On the choice of share of F replaced by Cl that gives Cs2SiF6 (Fm-3m) a desired formation energy

Calculations with PBEsol in GPAW 26.7.0 are used to determine the share of F replaced by Cl at which Cs2SiF6 (Fm-3m) attains a formation energy of -2.6292 eV/atom, to within 0.0800 eV/atom. The search is confined to the settings 0, 33.3, 50, 83.3 and 100 %, since these are the only ones at which a run can be made.

The search opens with a run at 0 %, which gives -3.1781 eV/atom. Since the first run used a boundary setting and fell short of the target, there was no choice about the direction in which to proceed. The following run, with 50 %, gave -2.4065 eV/atom. A linear estimate from the last two results places the target at about 36 %, so the next run is made at 33.3 %, the closest setting available, and gives -2.6622 eV/atom. With this value inside the tolerance, the search comes to an end.

A complete record of the runs, listed in the order of their execution, is given in the table below.

| share replaced (%) | formation energy (eV/atom) |
|---|---|
| 0 | -3.1781 |
| 50 | -2.4065 |
| 33.3 | -2.6622 |